Among 12 crystals that contain indium, we look for an effective hole mass of 2.455 mₑ, with a tolerance of 0.090 mₑ. The effective hole mass is calculated with mBJ in VASP 6.6.1, one crystal after another. All calculations start from structures relaxed with PBE.

Here are the minimum direct gaps of the candidates, from calculations done before.

```
candidate  structure  minimum direct gap (eV)
AlIn5P6           Pm                      1.7
GaInBN3         P3m1                      1.6
Al3InO6           R3                      5.4
Al2InAs2P       Imm2                      1.9
VInSi2O8       I-4m2                      1.8
AlGa4InN6       P3m1                      2.0
ScIn3O6        P-3m1                      2.9
Sc7InN8         P2/m                      1.4
YAl2InN4          Pm                      2.6
AlGaIn2O6         R3                      3.8
GaIn4N5          R3m                      0.7
In6P5N          C222                      0.8
```

Earlier results for crystals that contain indium show that those with a larger minimum direct gap mostly have a larger effective hole mass. This guides the choice of candidates.

1. Our first choice is In6P5N, with a result of 0.214 mₑ.
2. Too low, so we pick a larger minimum direct gap. For AlGaIn2O6, with 3.8 eV, we get 2.173 mₑ.
3. We need a higher value, so we choose Al3InO6 with its larger minimum direct gap of 5.4 eV. It gives 2.396 mₑ.

This crystal meets the target of 2.455 mₑ, so the search stops after three runs.